## Search over strain along [100] under uniaxial stress for a target mean nearest-neighbour distance of In2AsP (Cm)

For In2AsP (Cm), the question is which strain along [100] under uniaxial stress gives a mean nearest-neighbour distance of 2.6156 Å within 0.0008 Å. Each run is a MACE-MPA-0 calculation in MACE. The entries for this crystal cover -2, -1, 0, +1 and +2 % and no other settings.

The search begins at −2 % with a result of 2.6030 Å. The value so far is too low. Since stretching a crystal usually moves its atoms apart, the next run uses 0 %, which gives 2.6119 Å. By linear estimate from the last two runs, the target lies near +0.8 %. The run at +1 %, the closest setting available, gives 2.6160 Å. The result meets the target of 2.6156 Å within the tolerance. The search is complete.